The task is to find the biaxial strain in the (0001) plane that brings the shear modulus of ScAlN2 (P3m1) to 39 GPa, within 1 GPa. Calculations with PBEsol in Quantum ESPRESSO answer it. We restrict the search to 0, +0.8, +1.6 and +2.4 %, since the setup allows runs at these settings only.

Our first run uses 0 % and returns 62 GPa. At the outermost setting the first run gives a value that is too high. The remaining candidates all lie on one side, and the next run, with +1.6 %, gives 52 GPa. The change goes the right way but does not reach the target yet. A run further on, at +2.4 %, gives 39 GPa. This falls within the tolerance, which completes the search in three runs.